# Finding the share of Sn replaced by Ge that gives SiSn (rock salt) the density I want

Which share of Sn replaced by Ge brings the density of SiSn (rock salt) to 5.222 g/cm³, within 0.040 g/cm³, can be answered with PBEsol calculations in the unnamed plane-wave code, and that is what was done here. Only 0, 25, 50, 75 and 100 % are available as settings for the runs.

Starting at 0 %, the calculation yields 5.619 g/cm³. The first run used the setting at the very end of the range, and its result was too high, so the search continued with the settings on the only side left, beginning with 50 %. It gave 5.215 g/cm³. With 5.215 g/cm³ at 50 %, the target of 5.222 g/cm³ is reached within tolerance, which took two runs.